## Finding a crystal with a set transverse speed of sound among crystals of the CsCl type

Which of 11 crystals of the CsCl type has a transverse speed of sound of 1.3 km/s, within 0.1 km/s? The search answers this by calculating one candidate at a time with PBE in VASP. The mean nearest-neighbour distance of each candidate is known from earlier calculations. The table lists these values.

| candidate | mean nearest-neighbour distance (Å) |
|---|---|
| BePd | 2.45 |
| LaZn | 3.26 |
| TiCo | 2.58 |
| ReMo | 2.72 |
| SrTl | 3.57 |
| AlPd | 2.66 |
| HfCu | 2.80 |
| LiPd | 2.59 |
| MnAu | 2.77 |
| ZnPb | 3.17 |
| InI | 3.67 |

For crystals of the CsCl type, earlier results link mean nearest-neighbour distance and transverse speed of sound. A higher value of one mostly comes with a lower value of the other. The choice of candidates follows this.

1. The first candidate is LiPd. Its transverse speed of sound comes out as 2.1 km/s.
2. The value is above the target. The next candidate should have a larger mean nearest-neighbour distance. ZnPb has 3.17 Å, and it gives 0.6 km/s.
3. The straight line through the last two results points to a mean nearest-neighbour distance of about 2.90 Å. The next candidate is HfCu, at 2.80 Å. Its value is 1.5 km/s.

This search found no crystal that meets the target of 1.3 km/s. After three runs, the expected mean nearest-neighbour distance lies between 2.80 Å and 3.17 Å. None of the candidates not yet tried has a value there. The closest result came from HfCu, at 1.5 km/s.